### Finding the biaxial strain in the (0001) plane that gives WMoSe2S2 (P-6m2) a chosen density

At which biaxial strain in the (0001) plane does the density of WMoSe2S2 (P-6m2) reach 7.30 g/cm³, within 0.04 g/cm³? Calculations with PBE+D3(BJ) in VASP answer this. Calculations are available only at the following settings: -3, -1.5, 0, +1.5 and +3 %.

The first run, at 0 %, gives 7.51 g/cm³.

The value so far is too high. Since stretching a crystal usually lowers its density, the next setting should lie on the side this indicates, so we try +3 %. It gives 7.15 g/cm³.

A straight line through the last two runs reaches the target at about +1.8 %. The nearest available setting is +1.5 %, which gives 7.32 g/cm³.

This is within the tolerance of the target, so the search ends here.